The question is at which biaxial strain in the (001) plane the mean nearest-neighbour distance of VMn (CsCl type) reaches 2.4547 Å, within 0.0020 Å. I answer it with PET-OMat-S calculations in UPET. I can run the calculations at -3, -2, -1 and 0 % and at no other settings.

The first run, at -2 %, gives 2.4642 Å.

At this point the result is too high, and stretching a crystal usually moves its atoms apart. That points to -3 %, and the run there gives 2.4534 Å.

It falls within the tolerance, which ends the search after two runs.

Interpolating between the results, I estimate exactly 2.4547 Å at about -2.88 %.